Our task is to find, among 11 crystals that contain zinc, a crystal whose minimum direct gap is 0.48 eV, within 0.07 eV. Each candidate is calculated in turn with r2SCAN, using VASP.

The mean nearest-neighbour distance of each candidate is known from earlier calculations and is listed below.

| candidate | mean nearest-neighbour distance (Å) |
|---|---|
| HfZnCu2S4 (I-4) | 2.325 |
| Zn2BeHg3Te6 (Cm) | 2.638 |
| Zn2PHO5 (P-1) | 1.510 |
| Zn3P2 (P4_2/nmc) | 2.342 |
| ZnCdHgSe3 (Imm2) | 2.567 |
| Zn2GePb2O8 (C2/m) | 1.961 |
| Zn3CdHgS5 (R3m) | 2.386 |
| ZnBeHgS3 (P3m1) | 2.244 |
| Zn5Se2S3 (Cm) | 2.356 |
| MgZn3O4 (P-4m2) | 1.970 |
| MgZn3CdO5 (R3m) | 1.982 |

Earlier results for crystals that contain zinc show that those with a larger mean nearest-neighbour distance mostly have a smaller minimum direct gap. We use this to guide the choice.

The search opens with MgZn3O4. Its minimum direct gap is 1.70 eV.

Too high, then, and so the next candidate should have a larger mean nearest-neighbour distance. We take Zn5Se2S3 (2.356 Å) and find 2.26 eV.

The result for Zn5Se2S3 moved away from the target, against the rule of thumb, so the mean nearest-neighbour distance is not all that counts. We continue the search. Since we are above the target, we choose a crystal with a larger mean nearest-neighbour distance. Zn2BeHg3Te6, at 2.638 Å, gives 0.52 eV.

This crystal meets the requirement, which completes the search.